Aim: among 11 crystals that contain gallium, find one with a minimum direct gap of 1.569 eV, within 0.100 eV. Candidates are calculated one by one with r2SCAN in VASP 6.6.1. From earlier calculations, the candidates have the following mean nearest-neighbour distances:

```json
[
  {"candidate": "AlGa3Ag4Se8 (C2)", "mean nearest-neighbour distance (Å)": 2.47},
  {"candidate": "GaCd2AgS4 (Pmn2_1)", "mean nearest-neighbour distance (Å)": 2.38},
  {"candidate": "GaAl3As4 (Cc)", "mean nearest-neighbour distance (Å)": 2.46},
  {"candidate": "Ga4N3F3 (Cm)", "mean nearest-neighbour distance (Å)": 1.93},
  {"candidate": "Sc2AlGaSe6 (Cm)", "mean nearest-neighbour distance (Å)": 2.52},
  {"candidate": "NbGaO4 (C2/m)", "mean nearest-neighbour distance (Å)": 1.88},
  {"candidate": "Ga3In2As5 (Cm)", "mean nearest-neighbour distance (Å)": 2.49},
  {"candidate": "LuAl2GaO6 (R3)", "mean nearest-neighbour distance (Å)": 1.92},
  {"candidate": "AlGa3SbP3 (Pmm2)", "mean nearest-neighbour distance (Å)": 2.41},
  {"candidate": "GaSnBO4 (Pnma)", "mean nearest-neighbour distance (Å)": 1.65},
  {"candidate": "Ga4As3P (P3m1)", "mean nearest-neighbour distance (Å)": 2.42}
]
```

The choice is guided by earlier results for crystals that contain gallium: a larger mean nearest-neighbour distance has mostly come with a smaller minimum direct gap. Starting with Sc2AlGaSe6, the calculated minimum direct gap is 0.769 eV. The result is too low. Next comes GaCd2AgS4, whose mean nearest-neighbour distance is smaller (2.38 Å). It gives 1.563 eV. This crystal fits the target, so the search stops here.